Which biaxial strain in the (10-10) plane gives CdTe (wurtzite) a density of 5.696 g/cm³, within 0.009 g/cm³? Calculations with r2SCAN in VASP will tell us. Before guessing, remember that the setting can only be -1.6, -0.8, 0, +0.8 and +1.6 %, because those are the runs we are able to do.

The first run, at 0 %, gives 5.647 g/cm³. We are too low at this point. The physics helps here: stretching a crystal usually lowers its density. So we move to -0.8 %, and that gives 5.692 g/cm³. So we are within the tolerance of the target and can stop here.